At which share of Hg replaced by Cd does the density of HgS (zinc blende) come to 6.43 g/cm³, within 0.10 g/cm³? This was determined from LDA calculations performed in Quantum ESPRESSO 7.5. Runs are available at 0, 25, 50, 75 and 100 % and at no other settings.

The search started at 100 %, where the value obtained was 5.00 g/cm³. The result at the limiting setting was too low, which left a single direction open for the search. The value obtained with 75 % was 5.73 g/cm³.

A linear estimate based on the last two runs places the target near 51 %. We therefore calculated at 50 %, the closest available setting, and obtained 6.44 g/cm³. The result is within the tolerance, and no further runs were needed. In total the search took three runs.